## Screening of crystals of space group Cm for a target band gap

The objective was a band gap of 2.225 eV, within 0.090 eV, from one of 11 crystals of space group Cm. Candidates were calculated one after another in VASP with PBEsol. Before these calculations, all structures were relaxed with PBE.

For all candidates, the mean atomic mass was available beforehand, as listed below.

| candidate | mean atomic mass (u) |
|---|---|
| Li4SiGeS6 | 27 |
| Y2In3BAs6 | 82 |
| Mg2ZnCdSe4 | 68 |
| Al4Si2GeSnO14 | 26 |
| Mg2ZnCdS4 | 44 |
| Ga5Sb2As3 | 82 |
| Y2In3BN6 | 51 |
| Sb5As3 | 104 |
| SiGeSn | 73 |
| Mg2ZnCdTe4 | 92 |
| Al5NiCu4 | 45 |

Among crystals of space group Cm, earlier data showed mean atomic mass and band gap mostly moving in opposite directions: a higher mean atomic mass usually meant a smaller band gap. Candidates were picked accordingly. Run one was done for Al4Si2GeSnO14 and gave 2.914 eV. To bring the value down, a higher mean atomic mass was needed. Mg2ZnCdS4, at 44 u, was calculated and returned 2.104 eV. Since the value fell short of the target, Li4SiGeS6 was chosen for its lower mean atomic mass of 27 u. The result was 2.231 eV. This crystal matched the requirement, and the search ended after three runs.